### NbBrN (Pmn2_1): setting the volume per atom by strain along [100] under uniaxial stress

For NbBrN (Pmn2_1), the volume per atom depends on strain along [100] under uniaxial stress. Which value gives 21.467 Å³, within 0.009 Å³? rev-vdW-DF2 calculations in Quantum ESPRESSO decide. For this search, the available settings are 0, +0.5, +1 and +1.5 %. Values in between cannot be calculated.

Run one is at 0 %. It yields 21.446 Å³.
We know that stretching a crystal usually gives it more volume. The current value is too low. This points to +1 % as the next setting. The result is 21.532 Å³.
One side of the target is at 0 %, the other at +1 %. The run at +0.5 %, between them, gives 21.491 Å³.
Between 0 % and +0.5 % lies the target, 21.467 Å³. These two settings are neighbours. Yet neither result is within the tolerance. The nearer one is 0 %, giving 21.446 Å³. Drawing a straight line between them, the target is reached at about +0.23 %.